Worked solution: a target surface energy among films that contain indium

The task is to pick from 8 films that contain indium one whose surface energy is 0.38 J/m², to within 0.01 J/m². I run SevenNet-l3i5 calculations in SevenNet 0.13.0 for one candidate after another. Here is the mean nearest-neighbour distance of each candidate as known from earlier calculations.

```json
[
  {"candidate": "Sc4InN5(010)", "crystal structure": "Immm", "film": "6.8 Å", "mean nearest-neighbour distance (Å)": 2.233},
  {"candidate": "AlGa2InP4(010)", "crystal structure": "Cm", "film": "9.9 Å", "mean nearest-neighbour distance (Å)": 2.380},
  {"candidate": "InBiO3(100)", "crystal structure": "Pnma", "film": "12.2 Å", "mean nearest-neighbour distance (Å)": 2.177},
  {"candidate": "GaInSb2(11-20)", "crystal structure": "R3m", "film": "11.2 Å", "mean nearest-neighbour distance (Å)": 2.717},
  {"candidate": "LaInCu2(110)", "crystal structure": "Heusler", "film": "4.8 Å", "mean nearest-neighbour distance (Å)": 2.726},
  {"candidate": "Ga5InAs6(10-10)", "crystal structure": "P31m", "film": "6.1 Å", "mean nearest-neighbour distance (Å)": 2.463},
  {"candidate": "AlIn4Sb5(010)", "crystal structure": "Cm", "film": "6.9 Å", "mean nearest-neighbour distance (Å)": 2.784},
  {"candidate": "GaIn4As4P(11-20)", "crystal structure": "R3m", "film": "4.2 Å", "mean nearest-neighbour distance (Å)": 2.557}
]
```

Earlier results for films that contain indium show that those with a larger mean nearest-neighbour distance mostly have a lower surface energy. I use this to choose the next candidate.

I begin with Ga5InAs6(10-10) and get a surface energy of 0.50 J/m². The result is above the target. Next I try GaInSb2(11-20), whose mean nearest-neighbour distance is larger (2.717 Å), and obtain 0.31 J/m². The straight line through the last two results crosses the target at a mean nearest-neighbour distance of about 2.623 Å. I therefore calculate GaIn4As4P(11-20) (2.557 Å), which gives 0.39 J/m². The result is within the tolerance, so this is the crystal I wanted.